# Target band gap among crystals of space group P2_1/c

The aim is to find, among 9 crystals of space group P2_1/c, one with a band gap of 5.2 eV (tolerance 0.2 eV). Candidates are calculated one by one using HSE06 in the unnamed plane-wave code. Before these calculations, all geometries had been optimised using PBEsol. Each candidate's mean atomic mass, known in advance, is as follows.

| candidate | mean atomic mass (u) |
|---|---|
| NbVSe4 | 76.6 |
| HfTiO4 | 48.4 |
| LiBiO3 | 52.8 |
| GeTe2O6 | 47.1 |
| FeSbTe | 101.7 |
| GeO2 | 34.9 |
| ZrGeO4 | 38.0 |
| SnO2 | 50.2 |
| RuAsS | 69.4 |

Earlier results for crystals of space group P2_1/c show that those with a higher mean atomic mass mostly have a smaller band gap, and this guided the choice of candidates.

Starting with FeSbTe, the calculated band gap is 0.8 eV.

The value is below the target, so LiBiO3 is chosen for its lower mean atomic mass of 52.8 u. Its result is 1.9 eV.

With the result too low, the next choice is GeO2, which has a lower mean atomic mass (34.9 u). The calculation gives 5.0 eV.

The result lies within the tolerance, which makes this the crystal being looked for.